Search over strain along [001] under uniaxial stress for a chosen volume per atom of CuSe (Cmcm)

The aim was to find the strain along [001] under uniaxial stress at which the volume per atom of CuSe (Cmcm) reached 19.969 Å³, within 0.020 Å³. Calculations with PET-MAD-S 1.6 in UPET were used. Runs were possible only at 0, +0.75, +1.5 and +2.25 %.

The search started at 0 %, which gave 19.750 Å³. It is known that stretching a crystal usually gives it more volume. Because the current value was too low, +0.75 % was chosen next. It gave 19.857 Å³. A straight line through the two latest runs gave about +1.54 % for the target, so the next run was at +1.5 %, the closest available. It gave 19.965 Å³. As this lay within the tolerance, the search stopped here, having used three runs.